This page follows a search among 11 crystals of space group C222 that contain oxygen for a band gap of 4.611 eV, within 0.200 eV. Each candidate gets its own r2SCAN calculation in VASP 6.6.1. All structures come from a prior relaxation with PBEsol. We start from the mean atomic mass, already known for all candidates:

```
candidate  mean atomic mass (u)
Nb3VO8                    38.14
ZrGe2O6                   36.94
TiSi2O6                   22.23
Hf3WO8                    70.61
HfNb3O8                   48.77
GeC2O6                    21.41
Ti3VO8                    26.88
ZrSi2O6                   27.04
HfTi2WO8                  48.84
Ti3SiO8                   24.97
Ti2SiO6                   24.42
```

Earlier results for crystals of space group C222 that contain oxygen suggest a rule of thumb. If the mean atomic mass is higher, the band gap is mostly smaller, and this steers the search.

1. The first candidate is HfTi2WO8, and its band gap comes out as 0.000 eV.
2. Since the value is too low, we try GeC2O6, which has a lower mean atomic mass (21.41 u). It gives 4.987 eV.
3. Fitting a straight line to the last two results gives about 23.48 u for the mean atomic mass. The closest candidate left is Ti2SiO6 (24.42 u), which yields 4.126 eV.
4. From the last two points, a straight line gave about 22.72 u for the mean atomic mass at the target. TiSi2O6, with 22.23 u, was nearest among those left and gave 4.677 eV.

So this crystal is the one we look for, found after four runs.